## Setting the mean nearest-neighbour distance of Ga2SbAs (P-4m2) by varying the strain along [001] under uniaxial stress

The aim is a mean nearest-neighbour distance of 2.579 Å for Ga2SbAs (P-4m2), within 0.001 Å. The strain along [001] under uniaxial stress required is searched for with PBE in GPAW 26.7.0. Calculations are available for 0, +1.5, +3 and +4.5 % only.

The first calculation, at 0 %, results in 2.569 Å.

It is known that stretching a crystal usually moves its atoms apart. As the current value is too low, +1.5 % is run next and gives 2.574 Å.

A linear estimate from the last two runs places the target at about +3.0 %, so the nearest available setting, +3 %, is used. It gives 2.579 Å.

The target is thus met within the tolerance after three runs.